### Picking a crystal by its shear modulus from crystals that contain magnesium

Among 13 crystals that contain magnesium, which reaches a shear modulus of 37 GPa to within 2 GPa? SevenNet calculations with SevenNet-l3i5, one candidate at a time, will tell. Table: formation energy of each candidate, from earlier calculations.

```
candidate            formation energy (eV/atom)
Mg4Zn2CdO7 (C2/m)                         −2.02
MgZnCdS3 (Cmc2_1)                         −0.94
Mg4MnS5 (P3m1)                            −1.25
MgZnCdO3 (P-3m1)                          −1.64
MgSnAs2 (R3m)                             −0.28
Sr2MgB2S6 (C2/m)                          −1.24
Ca4Mg3Ge4Pb (P-43m)                       −0.46
MgHg2Te2Se (I-4m2)                        −0.41
MgZn2Cd2HgO6 (Cm)                         −1.25
MgGa3Ni4 (R-3m)                           −0.37
MgZn6CdO8 (Cm)                            −1.52
Mg2Zn5CdO8 (Pm)                           −1.66
MgZnO2 (P3m1)                             −2.04
```

In earlier results for crystals that contain magnesium, formation energies and shear moduli mostly move in opposite directions: a higher formation energy, a lower shear modulus. The selection follows this trend. MgZnCdO3 comes first and gives 57 GPa. Above the target. Next is MgZnCdS3, whose formation energy is higher at −0.94 eV/atom, with a result of 20 GPa. The result is below the target. We move to a lower formation energy and take MgZn6CdO8 (−1.52 eV/atom), which gives 36 GPa. The crystal fits the target 37 GPa. The search is finished.